Which of 12 crystals that contain sulfur has a maximum zone-centre phonon frequency without LO shift of 160 cm⁻¹, within 9 cm⁻¹? We calculate the maximum zone-centre phonon frequency without LO shift with PET-OMAD-S in UPET 0.3.1, one candidate at a time. Each candidate has a known mean atomic mass, as follows:

| candidate | mean atomic mass (u) |
|---|---|
| Na2PtS2 (Immm) | 61 |
| Ge2SeS (R-3m) | 64 |
| GeSnTeS (R3m) | 88 |
| Cd2HgSe2S (Imm2) | 103 |
| Zn2CdSe2S (I-4m2) | 72 |
| Zn2PbSe2S (P-3m1) | 88 |
| Re3Bi2S3 (P-62m) | 134 |
| NaLiS2 (P6_3/mmc) | 24 |
| Pb7Te3Se3S (Cm) | 150 |
| RuS2 (Pa-3) | 55 |
| Li2TlCuS2 (P-6m2) | 58 |
| ZnHgS2 (P4/mmm) | 83 |

We use a trend from earlier results. In crystals that contain sulfur, the maximum zone-centre phonon frequency without LO shift is mostly lower when the mean atomic mass is higher.

We start with Na2PtS2. The result is 352 cm⁻¹. Since the result is too high, we choose a crystal with a higher mean atomic mass. This is Re3Bi2S3, at 134 u. Its result is 403 cm⁻¹. This is further from the target, not closer. So mean atomic mass does not explain everything. The search continues after Re3Bi2S3. Since the result is too high, we choose a crystal with a higher mean atomic mass. This is Pb7Te3Se3S, at 150 u. Its result is 161 cm⁻¹. That matches the target. The search stops here.